Task: among 12 crystals that contain zirconium, find one with an effective electron mass of 0.916 mₑ ± 0.030 mₑ. Candidates are calculated one by one with PBEsol in VASP. Prior to these calculations, all structures had been relaxed with PBE.

From earlier calculations, the band gap is available for every candidate. These values are tabulated below.

| candidate | structure | band gap (eV) |
|---|---|---|
| ZrHfTi2N4O2 | P1 | 1.65 |
| Zr3Si3N8 | C2 | 1.57 |
| ZrTi5N4O6 | Cm | 1.58 |
| LaZrNO2 | Pmma | 1.32 |
| Sr2ZrHfO6 | P4/mbm | 3.75 |
| SrCaZr2O6 | P4/mmm | 3.24 |
| ZrHfSiGeO8 | Pm | 3.72 |
| Zr3HfO8 | P-4m2 | 4.04 |
| ZrTa2HgO8 | Cm | 1.66 |
| Zr3Ge3N8 | R3 | 1.10 |
| ZrHfO4 | Pmmn | 4.13 |
| Zr2Fe2AsI | R3m | 0.50 |

In earlier results for crystals that contain zirconium, the effective electron mass is mostly larger where the band gap is larger. This was taken as a guide for the search among crystals that contain zirconium.

1. ZrTa2HgO8 is calculated first: 0.781 mₑ.
2. Since the result is too low, SrCaZr2O6 follows, its band gap being larger at 3.24 eV. It gives 0.502 mₑ.
3. The result for SrCaZr2O6 moved away from the target, against the rule of thumb. The band gap is therefore not all that counts. The search is continued. To raise the value, ZrHfO4 is calculated (band gap 4.13 eV, larger): 0.910 mₑ.

The crystal sought is therefore this one. No further candidates were examined.